# Searching among crystals that contain hafnium for a target volume per atom

Using PBEsol in VASP, we calculate the volume per atom of 14 crystals that contain hafnium one by one until a value of 10.56 Å³, within 0.30 Å³, is found.

The table below lists the known mean atomic mass of every candidate.

```
candidate,structure,mean atomic mass (u)
HfTiW2O8,P2/m,60
Zr3Hf3C4,P3m1,86
KLaHf2O6,P4/mmm,63
Hf3Ti2Ge3,P6_3/mcm,106
Hf2NbMoC4,Cmm2,74
ZrHfTiRuN4,P2/m,59
HfNbPb2O6,P4/mmm,78
HfTi5N6,P-6m2,42
HfSn5N8,I-4,63
HfTa2MoC4,R3m,86
Hf3SnPb2O9,P4/mmm,81
HfNiPb5,P4/mmm,182
HfTa3C4,Pm-3m,96
Hf5NbN6,C2/m,89
```

The choice of the next candidate follows a tendency seen in earlier results for crystals that contain hafnium, where a higher mean atomic mass mostly goes with a larger volume per atom.

For Hf2NbMoC4, the first candidate, the volume per atom comes out as 11.74 Å³. The result lies above the target. Moving to a lower mean atomic mass, we calculate KLaHf2O6 (mean atomic mass 63 u) and find 13.58 Å³. With KLaHf2O6, the value moves away from the target rather than toward it, showing that the mean atomic mass is not the only factor. The search goes on. Since the result is too high, the next candidate should have a lower mean atomic mass. We choose HfTi5N6, with 42 u, and obtain 9.67 Å³. A linear estimate from the last two results places the target near a mean atomic mass of 47 u. The closest remaining candidate is ZrHfTiRuN4 (59 u), which yields 10.49 Å³. This crystal is therefore the one that was sought, and the search ends after four runs.